Target band gap of ZrTiGe2O6 (I4mm): scan over pressure

This search looked for the pressure at which ZrTiGe2O6 (I4mm) had a band gap of 2.34 eV, within 0.01 eV. All runs used HSE06 in the unnamed plane-wave code. Before these calculations, the structures were relaxed with PBEsol. Runs were limited to 0, 5, 10 and 15 GPa, and the answer was sought among these settings only.

The first run, at 0 GPa, gave 2.48 eV.

The opening run sat at one end of the range of settings, and its result was too high. That left settings on one side only, and the run at 10 GPa that followed gave 2.34 eV.

This met the requirement, and no further runs were made.